### Finding the shear strain between [010] and [100] that gives AlGaW2S8 (Cm) the wanted mean nearest-neighbour distance

I searched for the shear strain between [010] and [100] that gave AlGaW2S8 (Cm) a mean nearest-neighbour distance of 2.331 Å within 0.001 Å, calculating each setting with PET-OMat-S in UPET. Only the settings 0, +2.25, +4.5 and +6.75 % were available for runs, so I could not check anything in between.

My first run was at 0 %. It gave 2.336 Å.

The result from the first run, made at an end setting, was too high. Because no setting existed past that end, the search could only continue in one direction, and +2.25 % gave 2.333 Å.

Drawing a straight line through the last two results put the target at roughly +3.8 %, so I ran the closest available setting, +4.5 %. It gave 2.331 Å.

The result was within the tolerance, which ended the search after three runs.